The biaxial strain in its plane required for a chosen mean nearest-neighbour distance in Bi2BrClO2 (single layer)

At which biaxial strain in its plane does the mean nearest-neighbour distance of Bi2BrClO2 (single layer) come to 2.5772 Å, to within 0.0020 Å? We answer this question with SevenNet-l3i5+D3(BJ) calculations in SevenNet. Only the settings -2, -1, 0, +1 and +2 % may be used for runs. Intermediate values are not accessible.

We begin at 0 %, which yields 2.5926 Å. We know from physics that stretching a crystal usually moves its atoms apart. With the present value too high, the appropriate next setting is -1 %, and the calculation there gives 2.5818 Å. Since the last step moved toward the target without reaching it, we continue to -2 %, where the result is 2.5715 Å. Between the neighbouring settings -2 % and -1 % the result passes through the target value 2.5772 Å, but neither setting brings it within the tolerance. The best available choice is -1 %, which gives 2.5818 Å. A linear estimate between the two results places the target near -1.4 %.